We want to find the biaxial strain in the (110) plane at which K2Te (antifluorite) has a strain normal to the plane of -0.745 %, allowing a tolerance of 0.080 %. The calculations use PBE in ABINIT. The available settings for this search are -1, -0.5, +0.5 and +1 %, so the answer has to be taken from these alone.

Starting at +0.5 %, we obtain -0.396 %. With the value too high, the choice of the next setting follows from the fact that a crystal that is stretched in a plane usually gets thinner across it. Accordingly, +1 % is tried next, and it yields -0.783 %. This lies within the tolerance, which completes the search.